Screening of crystals of space group I4/m for a given density of states near the Fermi level

The search covers 10 crystals of space group I4/m. Density of states near the Fermi level is calculated successively with PBE in FLEUR until a value within 0.01 states/eV per atom of 0.59 states/eV per atom is found. Input structures: relaxed with PBEsol.

Known values of mean atomic mass for all candidates:

\begin{tabular}{lr}
\hline
candidate & mean atomic mass (u) \\
\hline
Sr2HfRuO6 & 55.1 \\
Sr2RuSnO6 & 49.1 \\
Sr2ZrRuO6 & 46.4 \\
Nb5Te4 & 108.3 \\
Sr2NbRuO6 & 46.5 \\
Sr2TiRuO6 & 42.0 \\
Li4NbO4 & 20.5 \\
ZrRuPb2O6 & 70.3 \\
RuSnPb2O6 & 73.0 \\
VW4N5 & 85.6 \\
\hline
\end{tabular}

Among crystals of space group I4/m, a higher mean atomic mass has mostly gone with a higher density of states near the Fermi level in earlier results, and the search uses this.

For Sr2ZrRuO6, the first candidate, the calculation gives 0.26 states/eV per atom.

Below target. A candidate with a higher mean atomic mass is taken: VW4N5, mean atomic mass = 85.6 u, giving 0.53 states/eV per atom.

Too low. Next candidate with a higher mean atomic mass: Nb5Te4 (108.3 u), result 0.59 states/eV per atom.

The result matches 0.59 states/eV per atom, so this crystal is the one sought. The search ends after three runs.